Which of 14 crystals of space group R-3m has a volume per atom of 9.5 Å³, within 0.4 Å³? The volume per atom is calculated with PBE in the unnamed code, one candidate at a time.

For all candidates the mean atomic mass is known beforehand. The table below gives it.

```
candidate   mean atomic mass (u)
Rb4CrPtF12                  45.4
NaCoO2                      28.5
FeCuSi4                     38.6
In2Pd3Ge                   103.6
K4CrPtF12                   35.1
Zn2CrAl3S8                  37.2
Mn3SnN                      59.5
Cu3Au3Sn2                  127.4
Sc4InN5                     36.5
In2SbP                      95.6
Ni3SnPbS2                   80.9
Zr5C2N3                     52.2
Na4CrPtF12                  31.5
FeO                         35.9
```

For crystals of space group R-3m, previous results suggest a simple guide: where the mean atomic mass is higher, the volume per atom is mostly larger as well. The candidates are picked with this in mind.

The first candidate is Na4CrPtF12, with a volume per atom of 14.1 Å³. Since the result lies above the target, we turn to a crystal with a lower mean atomic mass. This is NaCoO2, at 28.5 u, and it gives 9.6 Å³. This crystal meets the target of 9.5 Å³, and the search stops after two runs.